# Which of the crystals that contain oxygen has the effective hole mass we want

So we have 11 crystals that contain oxygen to pick from. Target effective hole mass: 0.526 mₑ, tolerance 0.090 mₑ. Calculations are PBE+D3(BJ) in GPAW, one crystal at a time. Before these runs, the structures had already been relaxed, using PBEsol.

The table below shows the minimum direct gap for each candidate. We have these from earlier calculations.

| candidate | structure | minimum direct gap (eV) |
|---|---|---|
| KTl2AsO4 | I-42m | 0.9 |
| Si3SnO8 | R3m | 3.2 |
| Si2N2O | Cmc2_1 | 5.2 |
| Cu3AgO2 | R-3m | 0.8 |
| KCu3O2 | R-3m | 1.6 |
| BaCa3O4 | C2/m | 3.1 |
| NaCu3O2 | R-3m | 1.3 |
| SiCO4 | C222_1 | 6.7 |
| KBe2BO3F2 | R32 | 6.3 |
| BeO | wurtzite | 7.6 |
| CdGeH2O4 | Pm | 1.5 |

Here is a useful trend. Among crystals that contain oxygen, when the minimum direct gap is larger, the effective hole mass is mostly larger too. Earlier results show this. We follow it.

Let's begin with CdGeH2O4. We get 1.498 mₑ. Above target. Next is Cu3AgO2, whose minimum direct gap is smaller, at 0.8 eV. We get 0.494 mₑ. This crystal fits. The search ends here.